To find the biaxial strain in the (010) plane for which the density of FeNi4Pd2Pt (Pmm2) equals 11.866 g/cm³ within 0.007 g/cm³, we run a series of PBEsol calculations in the unnamed code. Runs are only possible at the following settings: -0.5, 0, +0.5 and +1 %.

A first calculation at 0 % yields 11.820 g/cm³. It is well established that stretching a crystal usually lowers its density. With the current value too low, the sensible next choice is −0.5 %, and it yields 11.870 g/cm³. This is close enough to the target of 11.866 g/cm³, within the tolerance, and the search ends after two runs. Between the runs, an interpolation suggests that 11.866 g/cm³ is reached exactly at about −0.460 %.